Exercise: at which pressure does the lattice parameter b of TiSi2GeO8 (P-1) reach 5.036 Å, within 0.006 Å? We answer this with calculations using PET-OMAD-S in UPET 0.3.1. The allowed settings are 0, 4, 8, 12 and 16 GPa. We cannot run a calculation at any other setting.

The first run is at 0 GPa. It gives 5.148 Å.

The value so far is too high. We know that pressure usually shortens the lattice parameters. So the next setting is 8 GPa, on the side this points to. It gives 5.089 Å.

By a linear estimate, the target is reached at about 15.2 GPa. We take 16 GPa, the nearest setting. The run gives 5.037 Å.

This meets the target of 5.036 Å within the tolerance. The search took three runs.